Screening crystals of space group P2_1/m for a target effective electron mass

We ask which of 11 crystals of space group P2_1/m has an effective electron mass of 0.53 mₑ, within 0.03 mₑ, and calculate the effective electron mass one candidate at a time with PBEsol in VASP 6.6.1.

Each candidate already has a calculated band gap, shown in the table.

| candidate | band gap (eV) |
|---|---|
| AgBi2S3Br | 0.60 |
| Na3MnPCO7 | 1.99 |
| K2SiSnCO7 | 3.29 |
| CsAg2BrCl2 | 1.93 |
| BaTiAl2O6 | 1.65 |
| HfTiS4 | 0.48 |
| Rb2AgSbO4 | 1.04 |
| NaClO3 | 5.08 |
| GaBiS3 | 1.21 |
| Ag2CO3 | 0.46 |
| BaCSIN | 3.31 |

Among crystals of space group P2_1/m, a larger band gap mostly goes with a larger effective electron mass, according to earlier results. The search uses this to pick the next candidate. We begin with AgBi2S3Br, which gives 0.30 mₑ. Since the value lies below the target, we choose a larger band gap and calculate GaBiS3 (1.21 eV), which gives 0.40 mₑ. A linear estimate from the last two results suggests a band gap of about 2.00 eV. Among those left, Na3MnPCO7 is closest with 1.99 eV. Its result is 0.53 mₑ. That matches the target of 0.53 mₑ, and the search stops after three runs.